# Selecting a crystal by mean nearest-neighbour distance among crystals that contain tellurium

Among 10 crystals that contain tellurium, a crystal with a mean nearest-neighbour distance of 2.778 Å, within 0.010 Å, is sought. Each mean nearest-neighbour distance comes from a PET-OMat-S calculation in UPET, done one candidate after another.

For every candidate, the mean atomic mass is known in advance:

```
candidate    structure  mean atomic mass (u)
Cd6TeSe4S         P3m1                  95.8
Cd4Te3Se         P-43m                 113.9
InAgTeS             P1                  95.6
Cu4GeSnTe6          Cm                 100.9
MgCdTeSe          P3m1                  85.8
Cu3SbTe2S2          C2                  79.0
ZnPb2TeSe2       P-3m1                 127.6
Mg2Pb2TeSe3        R3m                 103.4
Cd3Te2S             Cm                 104.1
Ge5Te3Se2         R-3m                  90.4
```

In earlier results for crystals that contain tellurium, crystals with a higher mean atomic mass mostly show a larger mean nearest-neighbour distance, and the candidates are chosen accordingly.

Starting with Cu4GeSnTe6, the mean nearest-neighbour distance comes out as 2.608 Å.

Since the result is too low, Cd4Te3Se is chosen for its higher mean atomic mass (113.9 u). It gives 2.776 Å.

This meets the target: Cd4Te3Se gives 2.776 Å, after two runs.